The pressure at which the lattice parameter c of TaSiSnC (Pmm2) reaches 7.3176 Å, within 0.0060 Å, was determined by calculations with PBE in GPAW. The settings at which runs are possible are limited to 0, 5, 10 and 20 GPa.

A first run was made at 0 GPa and gave 7.3434 Å. The run so far gave a value that is too high, and pressure usually shortens the lattice parameters. This points towards 10 GPa, which was run next and gave 7.2815 Å.

From a straight line through the last two runs, the target is expected at about 4.2 GPa. The closest available setting is 5 GPa, and it gave 7.3140 Å. With this result the target of 7.3176 Å is reached within the tolerance, and the search was ended after three runs.